Of 9 crystals that contain nitrogen, I want the one whose band gap is 0.39 eV, within 0.07 eV. Calculations with LDA in CP2K are done for one candidate at a time. Below, the candidates are listed with their volume per atom, taken from earlier calculations.

```
candidate        volume per atom (Å³)
B4As3N (P-43m)                   11.1
MgGeN2 (R-3m)                     9.2
YGa5N6 (P-3m1)                   10.1
Sc4GaN5 (C2/m)                   10.6
Ga2BSbN2 (P3m1)                  13.5
GaBAsN (R3m)                     12.4
Al3GaIn2N6 (Cm)                  11.9
Ti2N (I4_1/amd)                  12.0
Al2Ga2AsN3 (Pm)                  13.1
```

Earlier results for crystals that contain nitrogen show that those with a larger volume per atom mostly have a smaller band gap. This guides the choice of the next candidate.

1. First candidate: Sc4GaN5, with a band gap of 0.28 eV.
2. Below target. The next choice is YGa5N6, with a smaller volume per atom of 10.1 Å³, giving 0.38 eV.

This is the crystal that was looked for, so the search ends here.